This section looks for a crystal among 11 indium vacancies whose defect formation energy is 1.0 eV, give or take 0.2 eV. Candidates are calculated one by one with MACE-MPA-0 in MACE. Earlier calculations give the outward shift of the neighbours of each candidate, as listed below.

| candidate | crystal structure | defect | mean outward shift of neighbours (Å) |
|---|---|---|---|
| In6P5N | C222 | In vacancy (next to 1 N), cell of 23 atoms | 0.429 |
| In4As2PN | R3m | In vacancy (next to 1 N), cell of 31 atoms | 0.209 |
| GaInSbAs | Pm | In vacancy (site 2 of 3), cell of 23 atoms | −0.281 |
| GaIn4Sb3As2 | Cm | In vacancy (site 4 of 4), cell of 29 atoms | −0.421 |
| Al3InSb4 | P-43m | In vacancy, cell of 31 atoms | −0.328 |
| ScInCdO4 | R3m | In vacancy, cell of 27 atoms | 0.321 |
| YScInN3 | P3m1 | In vacancy (site 2 of 2), cell of 35 atoms | 0.144 |
| In2CdSe4 | P-42m | In vacancy, cell of 27 atoms | −0.759 |
| AlIn2As2P | Imm2 | In vacancy, cell of 29 atoms | −0.309 |
| GaInO3 | R32 | In vacancy, cell of 39 atoms | 0.125 |
| GaInCdO4 | Imma | In vacancy, cell of 27 atoms | 0.128 |

Earlier results for indium vacancies show that those with a larger outward shift of the neighbours mostly have a higher defect formation energy, which helps guide the choice here. Our first calculation, for the In vacancy in YScInN3, yields 2.0 eV. Since the result is above the target, the next candidate should have a smaller outward shift of the neighbours. We pick the In vacancy in GaInO3 (0.125 Å), which gives 7.0 eV. Contrary to expectation, the In vacancy in GaInO3 takes us further from the target. The outward shift of the neighbours is evidently not the whole story, and the search continues. Since the result is above the target, the next candidate should have a smaller outward shift of the neighbours. We pick the In vacancy in GaIn4Sb3As2 (−0.421 Å), which gives 1.1 eV. It therefore matches the target of 1.0 eV, and the search is complete.